**The band gap of Li8S3O (Pm-3m) and the biaxial strain in the (001) plane needed to hit the target**

To see where the band gap of Li8S3O (Pm-3m) comes to 2.814 eV within 0.007 eV, I varied the biaxial strain in the (001) plane and calculated each case with PBEsol in VASP. The settings available to me are 0, +0.75, +1.5 and +2.25 %, and nothing in between.

I began with 0 %, which gave 2.905 eV.

The value from my first run was too high, and that run had used the last setting available in that direction. That left one side only, so I tried +1.5 % and got 2.836 eV.

A linear estimate from the two latest runs gives about +1.98 %. The nearest available setting is +2.25 %, and there the result was 2.802 eV.

I could not find a setting within the tolerance. The target, 2.814 eV, lies between what I got for +1.5 % and for +2.25 %, which are next to each other in the list. +2.25 % is closer, with 2.802 eV, and linear interpolation suggests the target would be reached near +1.99 %.